Task: find the biaxial strain in the (10-10) plane at which the density of FeAg (R-3m) reaches 8.91 g/cm³, within 0.01 g/cm³. Each run calculates the density with PBE in GPAW 26.7.0. The available settings are -0.8, 0, +0.8 and +1.6 %. Runs at other settings are not possible.

The first run, at 0 %, gives 8.98 g/cm³. With the value too high, the search moves toward +0.8 % because stretching a crystal usually lowers its density. That run gives 8.91 g/cm³. The run at +0.8 % gives 8.91 g/cm³, which meets the target of 8.91 g/cm³. The search took two runs.